Which pressure brings the minimum direct gap of Pb3SeO6 (Cmcm) to 1.876 eV, within 0.020 eV? LDA calculations in CP2K give the answer. Structures come from an earlier relaxation with r2SCAN+rVV10. Calculations can be done at 0, 1.5, 3 and 6 GPa and at no other settings.

The search starts at 0 GPa, which gives 1.964 eV. Because the first run already sits at the end of the available range and its result is too high, the search continues on the one remaining side with 1.5 GPa, which yields 1.873 eV. With this result inside the tolerance, the search is complete.